### Matching a target work function within a set of films with (0001) faces

Which of 13 films with (0001) faces has a work function of 4.13 eV, to within 0.06 eV? To answer this, the work function is calculated candidate by candidate with PBE, using GPAW. Earlier calculations provide the mean nearest-neighbour distance for every candidate, and these values are collected in the table below.

| candidate | crystal structure | film | mean nearest-neighbour distance (Å) |
|---|---|---|---|
| Ru3Re(0001) | P6_3/mmc | 8.7 Å | 2.57 |
| Zn(0001) | hcp | 9.8 Å | 2.66 |
| Pt2Si3(0001) | P6_3/mmc | 12.1 Å | 2.45 |
| Mg6CdPd(0001) | – | 10 Å, Pd at the surface | 2.92 |
| Cs(0001) | hcp | 17.6 Å | 5.45 |
| InAg2(0001) | – | 14 Å, In at the surface | 2.93 |
| Ti3Se4(0001) | P6_3/m | 8.9 Å | 2.50 |
| In(0001) | R-3m | 9.8 Å | 3.29 |
| Fe2O3(0001) | R-3c | 8.9 Å | 1.89 |
| HfNb2Si6(0001) | – | 13 Å, Hf at the surface | 2.61 |
| Sn3N4(0001) | P6_3/m | 8.7 Å | 2.03 |
| Al3Pt2(0001) | P-3m1 | 5.2 Å | 2.57 |
| Al3Cu2(0001) | – | 12 Å, Cu at the surface | 2.61 |

For films with (0001) faces, earlier results indicate that a larger mean nearest-neighbour distance mostly comes with a smaller work function, so the next candidate is picked accordingly. We begin with Ti3Se4(0001), and the calculation gives 4.48 eV. To bring the value down toward the target, a crystal with a larger mean nearest-neighbour distance is chosen next: Mg6CdPd(0001), at 2.92 Å, which gives 3.88 eV. By a straight line through the last two results, the target lies near a mean nearest-neighbour distance of 2.75 Å. Zn(0001) comes closest among the rest (2.66 Å) and gives 4.09 eV. With this value inside the tolerance, the crystal sought has been found, and the search ends after three runs.